SiO2 (P3_121): band gap against share of Si replaced by Ti

This search varies the share of Si replaced by Ti for SiO2 (P3_121). The target is a band gap of 5.50 eV, give or take 0.10 eV. The calculations use PBEsol in ABINIT 10.8.3. All structures come from an earlier relaxation with PBE. Runs are possible only at 0, 33.3, 66.7 and 100 %.

The search begins with a run at 66.7 %, which gives 3.55 eV.

This is too low. One run does not show which way to go. A second run at 0 % gives 5.56 eV.

This falls within the tolerance of the target value, 5.50 eV. The search ends after two runs.